Target formation energy in crystals of space group Cmmm: candidate search

Search among 14 crystals of space group Cmmm for a formation energy of −1.31 eV/atom, within 0.08 eV/atom. Method: PBEsol in VASP, one candidate per run.

The mean nearest-neighbour distance of each candidate is known from earlier calculations:

```
candidate,mean nearest-neighbour distance (Å)
Al4CuPt2Ir,2.60
MnNi2Pt3Ru2,2.61
HfTi2Pb3S9,2.47
Ti8CN3,2.06
Cd3HgSe4,2.71
NbV2IrO8,1.92
Fe4Co3Ni,2.42
RuWMoB2,2.16
Ge3PbSe8,2.56
RhWS2O2,2.12
MnPdF4,2.04
Mn3Zn4Pt,2.61
FeCo2Sn3,2.60
Cr3WO8,1.91
```

Earlier results for crystals of space group Cmmm show that those with a larger mean nearest-neighbour distance mostly have a higher formation energy. This guides the choice of candidates.

1. MnNi2Pt3Ru2 is calculated first: 0.02 eV/atom.
2. Above target. RhWS2O2, whose mean nearest-neighbour distance is smaller at 2.12 Å, gives −0.89 eV/atom.
3. A candidate with a smaller mean nearest-neighbour distance should bring the value down. The next one is Cr3WO8, whose mean nearest-neighbour distance is 1.91 Å, and it gives −2.09 eV/atom.
4. From a straight line through the last two points, the target corresponds to a mean nearest-neighbour distance of about 2.05 Å. MnPdF4, at 2.04 Å, comes nearest among those left and yields −1.70 eV/atom.
5. Below target. Ti8CN3, whose mean nearest-neighbour distance is larger at 2.06 Å, gives −1.30 eV/atom.

This crystal matches the target of −1.31 eV/atom. The search ends after five runs.